At what biaxial strain in the (010) plane does the density of CaZn2CdO4 (Amm2) come to 4.979 g/cm³, within 0.006 g/cm³? I answered this with vdW-DF-C09 calculations in SIESTA. For this part of the report, the only settings that could be modelled were -1.5, 0, +1.5 and +3 %.

The search began with a run at 0 %, giving 4.937 g/cm³. It is known that stretching a crystal usually lowers its density. As the result up to this point was too low, this pointed towards −1.5 %, which gave 4.982 g/cm³. The result is within the tolerance of the target, so the search finished after two runs.